At which biaxial strain in the (001) plane does the mean nearest-neighbour distance of SrYCo4C4 (F222) reach 2.0367 Å, within 0.0008 Å? Calculations with PBEsol in VASP are used to answer this question. Calculations are available only at the following settings: -3, -2, -1 and 0 %.

The search begins at 0 %, where the result is 2.0530 Å. It is well established that stretching a crystal usually moves its atoms apart. As the current result was too high, the setting -1 % was the sensible next choice, and it returned 2.0492 Å. That moved in the right direction, though not sufficiently. Continuing to -2 % yields 2.0425 Å. A linear estimate from the two most recent results points to roughly -2.9 %. The closest setting that can be used is -3 %, and it yields 2.0372 Å. That is close enough to the target of 2.0367 Å, so the search stops after four runs.